Crystals that contain antimony with a specified density of states near the Fermi level

The task is to find, among 12 crystals that contain antimony, one with a density of states near the Fermi level within 0.020 states/eV per atom of 0.262 states/eV per atom. Each candidate requires a separate PBEsol calculation in Elk 10.4.9. Before the calculations reported here, each structure was relaxed using r2SCAN.

The mean atomic mass of each candidate is already known and is listed below.

| candidate | structure | mean atomic mass (u) |
|---|---|---|
| Cu3SbS4 | I-42m | 55.1 |
| YSb | rock salt | 105.3 |
| AlSb | R-3m | 74.4 |
| Zn2CdSb2 | P-3m1 | 97.3 |
| InSb | rock salt | 118.3 |
| Ga2SbP | R3m | 73.0 |
| CaSn2Sb2 | P-3m1 | 104.2 |
| SnSb | rock salt | 120.2 |
| In2SbN | P-4m2 | 91.4 |
| InBSbN | P3m1 | 65.3 |
| InSb | C2/m | 118.3 |
| CaZn2Sb2 | P-3m1 | 82.9 |

Rule from earlier results, limited to crystals that contain antimony: a higher mean atomic mass mostly goes with a higher density of states near the Fermi level. This rule guides the choice. Starting with InSb (rock salt), the calculated density of states near the Fermi level is 0.642 states/eV per atom. The value is above the target, which calls for a lower mean atomic mass. CaZn2Sb2, at 82.9 u, gives 0.041 states/eV per atom. A linear estimate gives about 95.9 u for the mean atomic mass required. Among the candidates not yet calculated, Zn2CdSb2 is closest at 97.3 u. Its result is 0.265 states/eV per atom. The tolerance is met, and this crystal is the one looked for. The search took three runs.